## Finding the shear strain between [0001] and [11-20] that gives NiPt (R-3m) a chosen mean nearest-neighbour distance

The question here is at which shear strain between [0001] and [11-20] the mean nearest-neighbour distance of NiPt (R-3m) reaches 2.6255 Å, within 0.0020 Å. We answer it with MEAM calculations in LAMMPS. Keep in mind that runs are possible only at 0, +1.5, +3 and +4.5 %, and at no other setting.

A first run at 0 % gives 2.6419 Å. Since the first run sat at one end of the range and its value was already too high, there is only one direction left to go. So we move to +1.5 %, which gives 2.6257 Å. That is within the tolerance, and the search stops after two runs.